Candidates are taken from 12 crystals that contain indium and calculated one by one with VASP at the PBE level, until one has a maximum zone-centre phonon frequency without LO shift within 20 cm⁻¹ of 210 cm⁻¹. Table: bulk modulus per candidate, from earlier calculations.

| candidate | bulk modulus (GPa) |
|---|---|
| Al4InSb5 (R3m) | 46.8 |
| YInN2 (P-4m2) | 112.7 |
| YSc2InN4 (P4/mmm) | 175.3 |
| GaIn2Sb3 (I-4m2) | 39.0 |
| AlGaIn2As4 (Pmm2) | 54.5 |
| Sc2InCuO4 (P-6m2) | 123.6 |
| Mg2MnIn (Heusler) | 47.8 |
| Sc2AlInN4 (Cmmm) | 193.5 |
| Al2Ga3InP3N3 (P31m) | 103.9 |
| AlInCu2O4 (P-3m1) | 137.8 |
| InRh (CsCl type) | 151.5 |
| ScZnInO4 (R3m) | 141.8 |

Among crystals that contain indium, a higher bulk modulus has mostly gone with a higher maximum zone-centre phonon frequency without LO shift in earlier results, and the search uses this. Candidate 1: Al2Ga3InP3N3, result 542 cm⁻¹. This is too high, so a crystal with a lower bulk modulus is next: GaIn2Sb3, with 39.0 GPa. It gives 192 cm⁻¹. With 192 cm⁻¹, GaIn2Sb3 meets the target of 210 cm⁻¹ after two runs.